Screening of crystals that contain sulfur for minimum direct gap

The search seeks, among 9 crystals that contain sulfur, one with a minimum direct gap of 2.262 eV to within 0.040 eV, calculating each candidate in turn with PBE0@PBE in GPAW 26.7.0. Before these calculations, the structures were relaxed with rVV10.

Each candidate's mean atomic mass, known in advance, is given below.

```
candidate	structure	mean atomic mass (u)
MoS2	P6_3/mmc	53.4
Ge3SnSe2S2	Pm	69.8
Ge7SnS8	Cm	55.2
Ge2SeS	Pmn2_1	64.1
GeBiSb3S7	P3m1	72.6
Ge4TeSe2S	Pm	76.0
W3MoS8	P-6m2	75.3
ZrPtS4	C2/m	69.1
GeS	Pnma	52.3
```

Among crystals that contain sulfur, a higher mean atomic mass has mostly gone with a smaller minimum direct gap in earlier results. The choice of candidates follows this rule. For Ge7SnS8, the first candidate, the minimum direct gap comes out as 2.647 eV. To lower the result, Ge3SnSe2S2, with a higher mean atomic mass of 69.8 u, is calculated next: 2.078 eV. The last two results, joined by a straight line, point to a mean atomic mass near 65.1 u. Among those left, Ge2SeS at 64.1 u is closest, and it gives 2.386 eV. A straight line through the last two results puts the target at a mean atomic mass of about 66.4 u. Of those left, ZrPtS4 comes nearest (69.1 u) and gives 2.182 eV. No untried candidate has a mean atomic mass between 64.1 u and 69.1 u, the interval in which the sought crystal is expected to lie according to the results so far and the rule guiding the search. The search therefore closed with ZrPtS4 as the closest case, at 2.182 eV.